The question here is which of 10 crystals that contain cobalt has a mean nearest-neighbour distance of 2.7201 Å, within 0.0100 Å, with the mean nearest-neighbour distance calculated for one candidate at a time at the MACE-MPA-0 level in MACE 0.3.16.

For all candidates the mean atomic mass is available in advance, as the following table shows.

| candidate | structure | mean atomic mass (u) |
|---|---|---|
| AlCo | P6/mmm | 43 |
| Mn3Ga2Co6Ge | P-3m1 | 61 |
| CoIr2Si6 | P-3m1 | 68 |
| Co3W | Pmmm | 90 |
| MnFe2Co | Pmmm | 56 |
| KIn9Co2 | P6/mmm | 99 |
| FeCo3Cu3Mo | P-4m2 | 65 |
| Fe3CoNi8 | P2/m | 58 |
| CoRuSi4 | R-3m | 45 |
| TiVCo4Sn2 | P4/mmm | 71 |

Earlier results for crystals that contain cobalt show that those with a higher mean atomic mass mostly have a larger mean nearest-neighbour distance, and this trend guided the choice of candidates. AlCo is taken as the first candidate and yields 2.4379 Å. The value lies below the target, which points to a candidate whose mean atomic mass is higher. For KIn9Co2, with 99 u, the result is 2.8325 Å. A straight line through the last two points indicates a mean atomic mass of about 83 u, and Co3W, whose mean atomic mass of 90 u is the nearest among the rest, returns 2.4798 Å. After three runs, the search ends without a match. Both the accumulated results and the selection rule point to a mean atomic mass between 90 u and 99 u for the sought crystal, but no remaining candidate lies in this range, and the nearest result, 2.8325 Å, belongs to KIn9Co2.